## Tuning the minimum direct gap of Ge (P4_32_12) by thickness of a hydrogen-capped film with (001) faces

At which thickness of a hydrogen-capped film with (001) faces does the minimum direct gap of Ge (P4_32_12) reach 1.29 eV, within 0.03 eV? Calculations with PBEsol in VASP answer this. Values are available at 5.3, 7, 8.8 and 10.5 Å. Other settings have no entries.

We start at 8.8 Å. This gives 1.48 eV. This is too high. One run does not show which way to go, so a second run is made at 5.3 Å. It gives 2.01 eV. This moved away from the target. So we go the other way, to 10.5 Å. The result is 1.31 eV. The target is met within the tolerance. The search ends after three runs.

The table below lists all runs described above, in the order they were made.

```
thickness (Å)  minimum direct gap (eV)
8.8                               1.48
5.3                               2.01
10.5                              1.31
```